The study searches 13 crystals that contain chromium for one with a maximum atomic spin moment of 1.42 μB, within 0.08 μB. We compute the maximum atomic spin moment for one candidate after another, using PBE in GPAW.

Each candidate already has a calculated volume per atom, shown in the table.

```
candidate         structure  volume per atom (Å³)
TiCrN2             P6_3/mmc                   9.3
CrPbO3     cubic perovskite                  11.7
Cr5NiTe6              P-3m1                  22.0
CrTlS2                  R3m                  22.0
Nb2CrN3                Immm                  10.2
TiCrC                  P3m1                  11.3
CrC               rock salt                   8.7
NbCrCN                  R3m                  10.0
ZrCrAgSe4              P2/m                  23.5
MgCr2Se4             spinel                  22.2
TaCrCo                 P3m1                  14.0
TiCrC2                Fd-3m                   9.3
ZnCrGaFe               P4mm                  13.5
```

The choice follows a trend in earlier results for crystals that contain chromium: a larger volume per atom usually comes with a larger maximum atomic spin moment.

CrTlS2 comes first and gives 2.64 μB. Since the value lies above the target, we choose a smaller volume per atom and calculate ZnCrGaFe (13.5 Å³), which gives 2.64 μB. The result exceeds the target. We therefore pick TiCrN2, whose volume per atom is smaller at 9.3 Å³, and obtain 1.76 μB. Too high. The next candidate, CrC, has a smaller volume per atom (8.7 Å³) and yields 1.47 μB. It is the crystal the search is after, so no further candidate is checked.